### Screening films with (10-10) faces for a wanted value of electron affinity

Here I look among 11 films with (10-10) faces for one with an electron affinity of 4.233 eV within 0.100 eV, calculating each candidate in turn with r2SCAN in the unnamed code.

From earlier calculations, the candidates have the following band gaps.

```
candidate             crystal structure              film  band gap (eV)
SrCa2F6(10-10)                    P-3m1            13.6 Å          6.452
InN(10-10)                     wurtzite             9.3 Å          0.480
SiO2(10-10)                      P3_121            11.6 Å          3.224
ZnSnF6(10-10)                       R-3             7.6 Å          2.996
MgCdO2(10-10)                      R-3m             3.6 Å          0.761
BN(10-10)                      wurtzite            11.0 Å          4.367
Mg2Zn3CdO6(10-10)                  P31m             9.9 Å          2.051
Al3In3SbAs3P2(10-10)               P31m            18.6 Å          1.371
Ge(10-10)                      P6_3/mmc  10.4 Å, H-capped          0.979
Zn3Cd3TeSe3S2(10-10)               P31m            18.9 Å          1.830
K2TiF6(10-10)                     P-3m1             4.9 Å          5.390
```

Among films with (10-10) faces, a larger band gap has mostly gone with a smaller electron affinity in earlier results, and this guides my choice. I begin with Zn3Cd3TeSe3S2(10-10) and get an electron affinity of 4.013 eV. Too low. I move to a smaller band gap and choose Al3In3SbAs3P2(10-10) (1.371 eV), which gives 3.769 eV. With Al3In3SbAs3P2(10-10) I went further from the target, contrary to the rule of thumb. The band gap alone does not decide the matter, and I go on. Since that falls short, I pick MgCdO2(10-10), with the smaller band gap of 0.761 eV. Its result is 4.175 eV. This crystal is the answer, and I need no further candidates.